## Finding the biaxial strain in the (010) plane that gives TiWMo2Te8 (Pm) the mean nearest-neighbour distance I want

The question is at which biaxial strain in the (010) plane the mean nearest-neighbour distance of TiWMo2Te8 (Pm) reaches 2.7416 Å, within 0.0004 Å, and PBE+D3(BJ) calculations in VASP are used to find it. The calculations can only be done at 0, +1.5, +3 and +4.5 %, not at values in between.

A first calculation at 0 % comes out at 2.7328 Å. At this point the result is too low. We know that stretching a crystal usually moves its atoms apart, so the search moves to +3 %, and that run gives 2.7392 Å. A linear estimate from the last two results points to roughly +4.1 %. Running at +4.5 %, the nearest setting to that, gives 2.7416 Å. That falls within the tolerance, so no further runs are needed.